### Band gap of BN (P6_3/mmc) as a function of biaxial strain in the (0001) plane

This search uses LDA in GPAW 26.7.0 to find out at which biaxial strain in the (0001) plane the band gap of BN (P6_3/mmc) comes to 3.454 eV, within 0.020 eV. The structures used here had been relaxed beforehand with a different method, rev-vdW-DF2. Runs can be done only at -2, -1, 0, +1 and +2 %, and at no other settings.

We start at 0 %, which gives 3.361 eV. This is too low, and the right direction is not yet known. At −2 %, the second run gives 3.519 eV. Drawing a straight line through the last two results puts the target near −1.2 %. We run the nearest available setting, −1 %, and get 3.442 eV. This is close enough to 3.454 eV, and the search ends.